Finding a crystal with a chosen minimum direct gap among crystals of three elements

This entry searches 11 crystals of three elements for a minimum direct gap of 0.9 eV. A deviation of 0.1 eV is accepted. Each candidate is calculated in turn with RPBE+D3 in GPAW. Before these calculations, all structures were relaxed with PBE+D3(BJ). The table gives the known mean atomic mass for every candidate.

<table>
<tr><th>candidate</th><th>structure</th><th>mean atomic mass (u)</th></tr>
<tr><td>AlGa5N6</td><td>P-6m2</td><td>38.30</td></tr>
<tr><td>In2SeS</td><td>P3m1</td><td>85.17</td></tr>
<tr><td>GaInTe2</td><td>P-6m2</td><td>109.94</td></tr>
<tr><td>In4Se3S</td><td>Pmn2_1</td><td>91.03</td></tr>
<tr><td>CuAuBr2</td><td>P-4m2</td><td>105.08</td></tr>
<tr><td>Ga3InSe4</td><td>P3m1</td><td>79.98</td></tr>
<tr><td>AlB5N6</td><td>P-6m2</td><td>13.76</td></tr>
<tr><td>BiClO</td><td>P4/nmm</td><td>86.81</td></tr>
<tr><td>LiCuBr2</td><td>P-4m2</td><td>57.57</td></tr>
<tr><td>GaInSe2</td><td>C2/m</td><td>85.62</td></tr>
<tr><td>CuAgBr2</td><td>P-4m2</td><td>82.81</td></tr>
</table>

For crystals of three elements, the mean atomic mass and the minimum direct gap tend to move in opposite directions. A higher mean atomic mass usually means a smaller minimum direct gap. The search uses this pattern.

The search starts with AlB5N6. The result is 2.7 eV.

This is above the target. The next candidate should have a higher mean atomic mass. The choice is LiCuBr2 (57.57 u), which gives 2.0 eV.

The value is too high. The search moves to a higher mean atomic mass. For In4Se3S, with 91.03 u, the result is 0.6 eV.

If the last two results are joined by a straight line, the target corresponds to a mean atomic mass of roughly 83.86 u. Among those not yet calculated, CuAgBr2 (82.81 u) is nearest, and the result is 0.9 eV.

With this result the search is complete after four runs. This crystal is the answer.